### Screening crystals of three elements for a target density

We look for a crystal among 11 crystals of three elements whose density is 7.392 g/cm³, to within 0.300 g/cm³. Each candidate is calculated in turn with PBE, using CP2K. To guide the choice, the table below gives the known mean atomic mass of every candidate.

| candidate | mean atomic mass (u) |
|---|---|
| TaVN2 (P-6) | 65.0 |
| Al2AsP (Pmn2_1) | 40.0 |
| TiRu6Mo (P-6m2) | 93.8 |
| TaAsO4 (Cmmm) | 53.3 |
| TiWC (P3m1) | 81.2 |
| TiNbC2 (R-3m) | 41.2 |
| WMoN2 (P3m1) | 77.0 |
| Pt4Si3Ge (Pm) | 117.2 |
| MnNiSb (half-Heusler) | 78.5 |
| TaCrH (Amm2) | 78.0 |
| Si3Ge4Sn (Amm2) | 61.7 |

For crystals of three elements, previous results indicate that the density is mostly higher where the mean atomic mass is higher. This trend is used to choose candidates.

For TaCrH, the first crystal calculated, the result is 12.087 g/cm³.

The result lies above the target. We therefore move to a lower mean atomic mass and calculate TiNbC2 (41.2 u), which yields 6.395 g/cm³.

From a linear estimate through the last two results, the target lies near a mean atomic mass of 47.6 u. The closest remaining candidate is TaAsO4, at 53.3 u, which gives 7.148 g/cm³.

This is the crystal that was looked for, so the search ends here.